### Search of crystals of four elements for a given effective hole mass

Target: effective hole mass of 0.260 mₑ, tolerance 0.050 mₑ, among 9 crystals of four elements. Effective hole mass is computed per candidate, using r2SCAN in VASP 6.6.1.

Minimum direct gap of the candidates, from earlier calculations:

| candidate | structure | minimum direct gap (eV) |
|---|---|---|
| YTi2AgO6 | I-42m | 1.79 |
| WPb2TeO8 | I-4 | 3.04 |
| CaAlAsO | P6_3mc | 2.96 |
| AlIn2AsN4 | I-4 | 0.81 |
| ZrAl2PbO6 | R32 | 3.07 |
| AlB2SbP2 | P3m1 | 0.78 |
| CdCu2SiTe4 | Ama2 | 0.54 |
| KPb2PCl2 | P-6m2 | 0.81 |
| YSc4InN6 | C2/m | 1.85 |

Earlier results on crystals of four elements show a trend: where minimum direct gap is larger, effective hole mass is mostly larger. Candidates are chosen with this in mind. ZrAl2PbO6 is run first and gives 1.305 mₑ. The result is above target, so AlIn2AsN4, with a smaller minimum direct gap of 0.81 eV, is next. It gives 1.437 mₑ. AlIn2AsN4 moves away from the target despite its minimum direct gap. The rule of thumb is only rough. Result too high. Next candidate CdCu2SiTe4, minimum direct gap 0.54 eV, smaller than before. Result 0.198 mₑ. From a linear estimate, the target lies at a minimum direct gap of about 0.55 eV. AlB2SbP2 has 0.78 eV and yields 0.277 mₑ. This crystal is the one the search was looking for.